SevenNet-l3i5 calculations in SevenNet 0.13.0 are used to find at which share of Nb replaced by Ta the Young's modulus of LiNbGeO5 (Pnma) equals 121 GPa, within 1 GPa. The accessible settings are limited to 25, 50, 75 and 100 %, and no intermediate values can be run.

The search starts at 100 %, which gives 126 GPa. With the first run at the end of the available range and its result too high, all remaining candidates lie on one side. 50 % is tried next and gives 117 GPa. From a linear estimate through the last two runs, the target lies near 72 %. The run at 75 %, the closest available, gives 121 GPa. Here the result falls within the tolerance, which concludes the search.